My question here is which of 12 crystals that contain aluminium reaches a maximum zone-centre phonon frequency without LO shift of 730.9 cm⁻¹, with a tolerance of 20.0 cm⁻¹. I answered it by calculating candidates one after another with PBE in the unnamed code.

For each candidate I already have the volume per atom from previous calculations, which the following table lists.

| candidate | volume per atom (Å³) |
|---|---|
| AlGa2Sb3 (P3m1) | 30.055 |
| AlW2N (P6_3/mmc) | 12.965 |
| Al6Co (C2/m) | 14.885 |
| LuAlGa2O6 (R3) | 10.535 |
| AlGaBAs3 (P3m1) | 20.334 |
| Al2AsP (R-3m) | 17.436 |
| AlGaO3 (C2/m) | 10.397 |
| LuAlO3 (R-3c) | 10.182 |
| Sc3Al2GaN6 (R3) | 12.752 |
| AlGaFe2 (P4/mmm) | 11.997 |
| Ba2TaAlO6 (Fm-3m) | 12.947 |
| AlBSbP (P3m1) | 19.784 |

Earlier results for crystals that contain aluminium show that those with a larger volume per atom mostly have a lower maximum zone-centre phonon frequency without LO shift. I use this to guide the choice of the next candidate.

A first calculation, for AlGa2Sb3, gives 312.4 cm⁻¹.

As the value is too low, I went on to Al2AsP, whose volume per atom of 17.436 Å³ is smaller. The calculation gives 316.1 cm⁻¹.

Since the value falls short of the target, the next candidate should have a smaller volume per atom. I chose LuAlO3 (10.182 Å³) and obtained 736.2 cm⁻¹.

That matches the target of 730.9 cm⁻¹, and the search among the crystals is complete.